Aim: find the biaxial strain in the (001) plane at which TaSbO5 (P2/m) has a volume per atom of 12.16 Å³, within 0.05 Å³. The runs use PET-MAD-S 1.6 in UPET. Runs can only be done at -2.4, -1.2, 0, +1.2 and +2.4 %. Nothing in between is available.

First run at +1.2 %: 12.47 Å³.

Because stretching a crystal usually gives it more volume, and the current value is too high, −1.2 % is the setting to try next. It gives 12.02 Å³.

On a straight line through the last two results, the target would lie at about −0.5 %. The nearest setting to hand is 0 %. It gives 12.25 Å³.

No setting hits the target. −1.2 % and 0 % are neighbours and 12.16 Å³ lies between their results, but neither is within the tolerance. Closest is 0 % at 12.25 Å³. A straight line between the two reaches 12.16 Å³ at about −0.5 %.